### CaSe (rock salt): finding the right pressure for a target volume per atom

What pressure puts the volume per atom of CaSe (rock salt) at 25.25 Å³? Within 0.10 Å³ is good enough. We try settings one by one with MACE-MPA-0 in MACE 0.3.16. Runs are possible at 0, 1.5, 3 and 6 GPa. That's the full list.

First run: 0 GPa. Result: 26.65 Å³. So far the value is too high. We know that pressure lowers the volume per atom. So the next setting is 3 GPa. It gives 25.27 Å³. That is close enough to 25.25 Å³. The search is done after two runs.